Finding the pressure that gives ZrTiGe2 (Pmmn) the wanted volume per atom

We seek the pressure at which ZrTiGe2 (Pmmn) attains a volume per atom of 17.054 Å³ to within 0.060 Å³, determining it through PET-OMat-S calculations in UPET. Only the settings 0, 3, 6 and 9 GPa are accessible to the calculations, which restricts the comparison to these points.

The search begins at 0 GPa, where the result is 17.868 Å³. The result so far was too high, and since pressure lowers the volume per atom, the next run used 6 GPa, which gave 17.021 Å³. This lies within the tolerance, and the search ended there.